## Dependence of the volume per atom of B2SbAs (P-4m2) on pressure

At which pressure does the volume per atom of B2SbAs (P-4m2) come to 14.05 Å³, within 0.06 Å³? The question is addressed by calculations with PBEsol+D3(BJ), carried out in GPAW. Calculations are available only at 0, 4, 8 and 12 GPa, so the question can be answered only for these settings.

Starting at 0 GPa, the calculation returns 15.22 Å³. As the result is too high and pressure lowers the volume per atom, the search moves to 4 GPa. That run gives 14.78 Å³. According to a linear estimate from the last two runs, the target lies at about 10.6 GPa. A run at the nearest available setting, 12 GPa, gives 14.05 Å³. The result is close enough to the target value of 14.05 Å³, so the search ends after three runs.